## Screening crystals that contain chlorine by degree of spin polarisation near the Fermi level

The search asks which of 11 crystals that contain chlorine has a degree of spin polarisation near the Fermi level of 47.58 %, within 3.00 %. The degree of spin polarisation near the Fermi level is calculated with PBEsol in SIESTA 5.4.2, one candidate at a time. The table below gives the mean atomic mass of each candidate, which was already known before the search began.

| candidate | structure | mean atomic mass (u) |
|---|---|---|
| Cr2SbCl | R-3m | 65.3 |
| LiVNCl | P-6m2 | 26.8 |
| Mn2AsCl | P3m1 | 55.1 |
| TiClF | P6_3/mmc | 34.1 |
| Cs2TiPCl | P-6m2 | 76.0 |
| Cs2NaVCl6 | Fm-3m | 55.2 |
| Ca2CoCl2O2 | I4/mmm | 34.6 |
| K2MoCl6 | Fm-3m | 43.0 |
| Ca2FeCl2O2 | I4/mmm | 34.1 |
| NiCl3 | R-3c | 41.3 |
| Fe2AsCl | R3m | 55.5 |

Among crystals that contain chlorine, earlier results indicate that a higher mean atomic mass mostly goes with a higher degree of spin polarisation near the Fermi level, so the search was steered by the mean atomic mass of each candidate.

The first candidate is K2MoCl6, which gives 100.00 %.

To bring the value down, the search turns to TiClF, which has a lower mean atomic mass of 34.1 u. Its result is 50.13 %.

At 50.13 %, the result for TiClF is close enough to 47.58 %, and the search stops after two runs.